## Search among crystals of four elements for a target mean nearest-neighbour distance

Target: mean nearest-neighbour distance of 1.98 Å (tolerance 0.03 Å). Candidates: 10 crystals of four elements. Method: PBEsol+U, VASP 6.6.1, one candidate per run.

The candidates and their known mean atomic mass:

```
candidate   structure  mean atomic mass (u)
TiSnPb2O6          Pm                 67.70
TiAlBi2O6      P4/mmm                 58.88
Ba2TiPbO6       Fm-3m                 62.57
BaSrMg4Sb4       P2/m                 80.92
LuTiAl2O6      P4/mmm                 37.28
Sr2ZrTiO6       Fm-3m                 41.03
ScVSn2O6       P4/mmm                 42.93
Ba3ZnP2O       P4/mmm                 79.33
Ba2HfTiO6       Fm-3m                 59.70
SrZnCdAs2        P3m1                 83.05
```

For crystals of four elements, earlier results indicate that the mean nearest-neighbour distance is mostly larger where the mean atomic mass is higher. Candidates are selected accordingly.

Candidate 1: Ba3ZnP2O, result 2.47 Å. Too high. Next candidate with a lower mean atomic mass: TiAlBi2O6 (58.88 u), result 2.07 Å. This is too high, so a crystal with a lower mean atomic mass is next: ScVSn2O6, with 42.93 u. It gives 2.07 Å. The result exceeds the target. The next choice, LuTiAl2O6, has a lower mean atomic mass of 37.28 u and gives 1.96 Å. The crystal sought has been found, after four runs.